Adjusting pressure to reach a target volume per atom for Sc3InB (Pm-3m)

This section describes a search for the pressure at which the calculated volume per atom of Sc3InB (Pm-3m) equals 19.186 Å³ within 0.100 Å³. All runs used r2SCAN as implemented in GPAW. Runs are available at 0, 3, 6 and 12 GPa and at no other settings.

The initial setting of 0 GPa results in 20.498 Å³. The current value is too high. As pressure lowers the volume per atom, the appropriate next setting is 6 GPa, and this yields 19.230 Å³. The target of 19.186 Å³ is met at 6 GPa, where the value is 19.230 Å³. This required two runs in total.